# Finding a crystal with a chosen band gap among crystals that contain oxygen

This section searches 11 crystals that contain oxygen for one with a band gap of 3.093 eV. A deviation of 0.200 eV is allowed. Each candidate is calculated separately with r2SCAN+rVV10 in VASP 6.6.1. The structures used here come from an earlier relaxation with r2SCAN.

Each candidate has a known mean atomic mass. These values are given below.

| candidate | structure | mean atomic mass (u) |
|---|---|---|
| LaAl2BiO6 | I-42m | 49.78 |
| Sc2TiBiO6 | R3 | 44.28 |
| MgSnO3 | R-3 | 38.20 |
| Li4SeSO8 | P-1 | 19.06 |
| LiGaO2 | I4_1/amd | 27.17 |
| LaTiSO2 | P4/mmm | 50.17 |
| CsClO3 | R3m | 43.27 |
| ZrSi3O8 | P3m1 | 25.29 |
| TaNbO4 | Pmmm | 56.31 |
| KHf2AlO6 | Amm2 | 51.91 |
| SrZrO3 | cubic perovskite | 45.37 |

We use a trend to guide the search. For crystals that contain oxygen, earlier results link a higher mean atomic mass to a smaller band gap in most cases.

First, SrZrO3 is calculated. The result is 3.861 eV. Since the value is too high, the search moves to a higher mean atomic mass. The next candidate is LaAl2BiO6, with 49.78 u. It gives 2.981 eV. The search ends with LaAl2BiO6. Its value of 2.981 eV meets the target.